We're looking among 14 crystals with the cubic Laves structure for one with a maximum zone-centre phonon frequency without LO shift of 352.72 cm⁻¹, give or take 8.00 cm⁻¹. Each candidate is calculated with r2SCAN in VASP 6.6.1, one after the other. Each candidate's volume per atom is already known from earlier calculations, and the table shows them.

| candidate | volume per atom (Å³) |
|---|---|
| Au2Pb | 21.7 |
| CaRh2 | 17.7 |
| BeCu2 | 11.8 |
| HfNi2 | 13.4 |
| SrRh2 | 19.0 |
| BaAl2 | 25.6 |
| YAl2 | 20.2 |
| ZrCo2 | 13.3 |
| SrPt2 | 20.0 |
| BaPd2 | 21.5 |
| SrIr2 | 19.1 |
| ScNi2 | 13.4 |
| CaPt2 | 18.7 |
| SrAl2 | 23.4 |

We can lean on what is known for crystals with the cubic Laves structure. There, those with a larger volume per atom have mostly shown a lower maximum zone-centre phonon frequency without LO shift, and this guides the choice.

Let's begin with CaRh2. Its maximum zone-centre phonon frequency without LO shift is 259.66 cm⁻¹. We're under the target, so the next candidate should have a smaller volume per atom. HfNi2 has 13.4 Å³, and it comes out at 355.50 cm⁻¹. This result falls within the tolerance, which makes this crystal the one being looked for.